We look for the biaxial strain in the (001) plane at which SrAg2Si2 (I4/mmm) has an in-plane stress of 2.41 GPa, within 0.20 GPa, and run PBEsol calculations in the unnamed code to find it. We can run the calculations only at -2, -1, +1 and +2 %.

At −2 %, the first calculation yields −2.69 GPa.
With the value too low, we turn to +1 %, because more stretching needs more tensile stress. This run gives 1.16 GPa.
From the last two runs, a linear estimate gives about +2.0 %. The nearest setting we can use is +2 %, and it gives 2.27 GPa.
The result falls within the tolerance, and we stop after three runs.